Controlling the volume per atom of ZrCu2P2 (P-3m1) with the biaxial strain in the (0001) plane

For ZrCu2P2 (P-3m1), we look for the biaxial strain in the (0001) plane that brings the volume per atom to 15.808 Å³, allowing a tolerance of 0.030 Å³. Each run is a MACE-MPA-0 calculation in MACE. Only the following settings can be computed: -0.8, 0, +0.8 and +1.6 %.

A first run at 0 % gives a value of 15.536 Å³. We know that stretching a crystal usually gives it more volume. With the current value too low, this points to +1.6 % as the next setting, and the run there gives 15.868 Å³. With the target between the results at 0 % and +1.6 %, the next setting is +0.8 %, which lies between them. There the value is 15.701 Å³. At this point the search stops. The results for +0.8 % and +1.6 %, two adjacent settings, enclose the target of 15.808 Å³, but neither is within the tolerance, and no setting lies between them. Of the two, +1.6 % comes closest with 15.868 Å³. Interpolating linearly, one would expect the target near +1.31 %.